This search looked for a crystal among 12 crystals of space group P3m1 with a minimum optical phonon frequency of 28.90 cm⁻¹, within 1.00 cm⁻¹. The minimum optical phonon frequency was computed one candidate at a time, with PET-OMat-S+D3(BJ) in UPET. The table below lists the bulk modulus of each candidate, taken from earlier calculations.

| candidate | bulk modulus (GPa) |
|---|---|
| HfSnSe3S | 39 |
| ZnCdTe2 | 43 |
| MgCd2Te2Se | 42 |
| MgZnSe2 | 55 |
| GaIn5As5P | 56 |
| MgZn2Cd3S6 | 63 |
| GaIn3S4 | 30 |
| Al3Ga5Te8 | 20 |
| GaInBP3 | 88 |
| TiSn3SeS7 | 38 |
| HfTiS4 | 41 |
| Ga8Te2Se3S3 | 30 |

Since earlier results for crystals of space group P3m1 mostly paired a higher bulk modulus with a higher minimum optical phonon frequency, this was used to decide which candidate to try. First, Al3Ga5Te8 was calculated, giving a minimum optical phonon frequency of 11.37 cm⁻¹. This was too low, so a crystal with a higher bulk modulus was chosen next: ZnCdTe2, whose bulk modulus was 43 GPa. It gave 28.74 cm⁻¹. The result was within the tolerance, so this crystal was the one looked for.